We searched for the biaxial strain in the (10-10) plane that brought the band gap of ScAl2InN4 (P3m1) to 1.86 eV, within 0.01 eV, using r2SCAN calculations performed with the unnamed plane-wave code. The grid of settings comprised -1, 0, +1 and +2 % only.

A first calculation was made at -1 % and gave 2.11 eV. The starting run was made at the end of the available range, and its value was too high. Only settings on one side were left, and 0 % was tried next. It gave 2.10 eV. Proceeding further in the same direction, to +2 %, gave 1.86 eV. The result met the target of 1.86 eV within the tolerance, so no further runs were made.

All runs described above are listed in the table below in the order in which they were performed.

```
strain (%)  band gap (eV)
-1                   2.11
0                    2.10
2                    1.86
```